# Selecting among films that contain oxygen by electron affinity

For 9 films that contain oxygen, the electron affinity is calculated with PBE in the unnamed code, candidate by candidate, until one reaches 5.01 eV within 0.10 eV. The following table lists the mean nearest-neighbour distance for each candidate, taken from earlier calculations.

| candidate | crystal structure | film | mean nearest-neighbour distance (Å) |
|---|---|---|---|
| FeSiO3(001) | C2/c | 9.9 Å | 1.7005 |
| LaClO(100) | P4/nmm | 12.4 Å | 2.5772 |
| EuGdO2(11-20) | R3m | 7.7 Å | 2.2183 |
| Si2N2O(010) | Cmc2_1 | 11.1 Å | 1.6600 |
| SiGeO4(100) | Cmmm | 6.1 Å | 1.7549 |
| TiNiO3(0001) | R-3 | 9.2 Å | 1.8705 |
| BaZrO3(100) | I4/mcm | 6.0 Å | 2.1291 |
| YTaO4(001) | P2_1 | 16.1 Å | 2.0328 |
| CaO(110) | rock salt | 3.4 Å | 2.1589 |

The choice of candidate follows a trend from earlier results for films that contain oxygen: where the mean nearest-neighbour distance is larger, the electron affinity is mostly smaller. First calculated is EuGdO2(11-20). Its electron affinity comes out as 2.34 eV. Too low. The next candidate, SiGeO4(100), has a smaller mean nearest-neighbour distance of 1.7549 Å and gives 5.06 eV. This crystal meets the target of 5.01 eV, found after two runs.